Strain along [001] under uniaxial stress as a handle on the volume per atom of V2Co3Cu3 (C2/m)

The question here is which strain along [001] under uniaxial stress brings the volume per atom of V2Co3Cu3 (C2/m) to 10.94 Å³, with a tolerance of 0.01 Å³. The runs were done with PBEsol in Quantum ESPRESSO. Only the settings -4.5, -3, -1.5 and 0 % are available for runs.

At 0 %, the first result is 11.02 Å³.

So far the result is too high, and stretching a crystal usually gives it more volume. That points to −3 % as the next setting. It gives 10.94 Å³. This result is close enough to 10.94 Å³, so we stop here.